I want the transverse strain of AuHgSn8 (C222) to come to 0.627 %, within 0.060 %, and I search for the strain along [100] under uniaxial stress that achieves this with PET-MAD-S 1.6 calculations in UPET. Keep in mind that the calculations cover just -1.6, -0.8, +0.8 and +1.6 %. Values in between were not computed.

At +0.8 %, the first result is −0.305 %. The current result is too low. I use the fact that a crystal that is stretched in one direction usually shrinks across it to choose the side, and run −0.8 %. The result is 0.320 %. I fit a straight line to the last two runs and read off about −1.59 %. The run at −1.6 %, the nearest available setting, gives 0.656 %. This meets the target of 0.627 % within the tolerance, and the search stops.